Calculations with PBEsol, run in VASP, are used to find the strain along [100] under uniaxial stress that gives TiMoN (I4_1md) a uniaxial stress of -7.531 GPa within 0.800 GPa. Runs may be made at -2.4, -1.2, +1.2 and +2.4 %. No other settings are possible.

The initial run at +2.4 % gives a value of 8.457 GPa. It is known that more stretching needs more tensile stress. With the current value too high, this points to -1.2 % as the next setting, which gives -3.418 GPa.

A straight line through the last two runs reaches the target at about -2.4 %. The nearest setting available is -2.4 %, which gives -7.475 GPa. With -7.475 GPa at -2.4 %, the target of -7.531 GPa is met after three runs.